Which of 10 crystals of space group Cmmm has a formation energy of -2.562 eV/atom, within 0.100 eV/atom? Candidates are calculated one at a time with r2SCAN in the unnamed plane-wave code.

Values of the mean nearest-neighbour distance from earlier calculations are available for the candidates and are summarised below.

```
candidate     mean nearest-neighbour distance (Å)
ZnAu3                                      2.8225
Pd2Ru3Si3Ge2                               2.5705
ScNbO4                                     1.9962
Zr3VC4                                     2.2498
GaMoO4                                     1.9324
SiGeSn2O8                                  1.8583
Nb2CuRu                                    2.7515
TiTa                                       2.8234
ZrGe3O8                                    1.9100
Mn3Cd2Re3Ge4                               2.5822
```

Among crystals of space group Cmmm, a larger mean nearest-neighbour distance has mostly gone together with a higher formation energy in earlier results, and the choice was made accordingly.

Starting with ScNbO4, the calculated formation energy is -3.310 eV/atom. The value is under the target. Next is Pd2Ru3Si3Ge2, whose mean nearest-neighbour distance is larger, at 2.5705 Å. The result is -0.274 eV/atom. A straight line through the last two results puts the target at a mean nearest-neighbour distance of about 2.1377 Å. Of the candidates left, Zr3VC4 comes nearest, with 2.2498 Å, and it gives -0.834 eV/atom. Based on the results and the rule used to guide the search, the crystal sought should have a mean nearest-neighbour distance between 1.9962 Å and 2.2498 Å. None of the remaining candidates falls within these limits, so the search was stopped. The nearest value came from ScNbO4 (-3.310 eV/atom).